Matching a wanted volume per atom within crystals of two elements

Out of 15 crystals of two elements, which has a volume per atom of 12.34 Å³, within 0.70 Å³? I computed candidates one after another with PBE in CP2K.

Candidates and their known mean atomic mass:

```
candidate    structure  mean atomic mass (u)
BiP                R3m                119.98
SnO2          P4_2/nmc                 50.24
NbN           wurtzite                 53.46
IrSe2             C2/m                116.72
TiTa            P4/mmm                114.41
NbMo              P2/m                 94.43
Pb2Bi           P6/mmm                207.79
ZnHg              R-3m                132.99
WMo               R-3m                139.90
Ge7Sn               Cm                 78.39
CaPt2      cubic Laves                143.41
Si2Ge         P6_3/mmc                 42.93
MnAl         CsCl type                 40.96
Bi2Se3            Pnma                130.97
InSe            I4/mcm                 96.90
```

The choice uses a trend from earlier results for crystals of two elements: where the mean atomic mass is higher, the volume per atom is mostly larger too.

1. I started with NbN. Its volume per atom comes out as 13.25 Å³.
2. Too high. A lower mean atomic mass should help, so Si2Ge (42.93 u) comes next and yields 16.59 Å³.
3. Si2Ge breaks the rule of thumb and moves away from the target. The mean atomic mass isn't everything. Since the value is too high, the next candidate is MnAl, whose mean atomic mass is lower (40.96 u). Result: 12.70 Å³.

It matches 12.34 Å³, which ends the search after three runs.